This part of the work searches over biaxial strain in the (010) plane for W3MoTe4Se4 (Pmm2) until its volume per atom matches 22.938 Å³ to within 0.070 Å³, using PET-OMat-S+D3(BJ) calculations in UPET. For now, the set of settings we can run is limited to -1.5, 0, +1.5 and +3 %.

We started at 0 % and got 22.485 Å³. So far the result is too low. Since stretching a crystal usually gives it more volume, we moved to +3 % next, and that gave 23.419 Å³. Following a straight line through the last two runs, the target should be near +1.5 %. At +1.5 %, the nearest setting available, we get 22.956 Å³. That result falls inside the tolerance, which completes the search.